Among 10 crystals that contain hafnium, we seek one with a formation energy of -1.775 eV/atom within 0.080 eV/atom. The calculations use PBEsol as implemented in VASP, one candidate at a time. The table gives the volume per atom of the candidates, taken from earlier calculations.

| candidate | volume per atom (Å³) |
|---|---|
| Hf8C3N3 (Cm) | 13.407 |
| HfTi3N4 (P-6m2) | 9.843 |
| Hf3TiC4 (Pmmm) | 11.686 |
| Hf2Ti3O10 (C2/m) | 9.783 |
| Zr3Hf3CN5 (P31m) | 11.724 |
| Hf2TiPb3O9 (Pm) | 13.555 |
| HfRhBi (half-Heusler) | 21.188 |
| Hf2TiN3 (P-3m1) | 10.695 |
| HfTiCu2Ge2 (I4mm) | 14.950 |
| Hf2AlRu3 (P-3m1) | 15.364 |

Previous results on crystals that contain hafnium indicate that the formation energy is mostly higher where the volume per atom is larger. The search relies on this trend.

Hf8C3N3 is calculated first. The result is -1.311 eV/atom. Since the value is above the target, we try Zr3Hf3CN5, with a smaller volume per atom of 11.724 Å³. This gives -1.753 eV/atom. The search is complete after two runs, as this crystal meets the target within the tolerance.